Matching a maximum atomic spin moment specification within crystals that contain aluminium

To find which of 13 crystals that contain aluminium reaches a maximum atomic spin moment of 7.03 μB (within 0.20 μB), candidates were run one by one with PBE+U in VASP. Known values of the volume per atom, from earlier calculations, are as follows.

\begin{tabular}{lr}
\hline
candidate & volume per atom (Å³) \\
\hline
EuZn2AlPd2 (P6/mmm) & 18.8 \\
EuAlClF4 (Pmmn) & 15.7 \\
MnAl2Fe2O7 (Cc) & 13.2 \\
Li2Mn3AlO8 (P2/c) & 10.1 \\
EuAl2NiPt8 (I4\_1/amd) & 16.7 \\
Mn2AlReO6 (R3) & 10.7 \\
Ba2AlCoF9 (P2\_1) & 14.7 \\
V4Al6O15 (P1) & 13.6 \\
GdAl4Ga (P6\_322) & 19.0 \\
SrAl2Fe2O6 (I4cm) & 15.1 \\
LiMnAlO4 (Pnma) & 9.6 \\
EuMn4Al8 (I4/mmm) & 15.6 \\
Gd2Al2Ga8Os3 (P4/mbm) & 17.3 \\
\hline
\end{tabular}

For crystals that contain aluminium, earlier results link a larger volume per atom to a larger maximum atomic spin moment in most cases. The choice of candidates follows that trend.

Mn2AlReO6 was calculated first and gives 4.59 μB.

The value is below target. A larger volume per atom should help, so Ba2AlCoF9 (volume per atom 14.7 Å³) was run next and gives 2.78 μB.

Ba2AlCoF9 goes against the rule of thumb, showing that volume per atom does not fully determine the result. Further candidates follow. Since the result falls short, GdAl4Ga is chosen for its larger volume per atom of 19.0 Å³. Result: 6.96 μB.

Since this crystal fits, the search stops after three runs.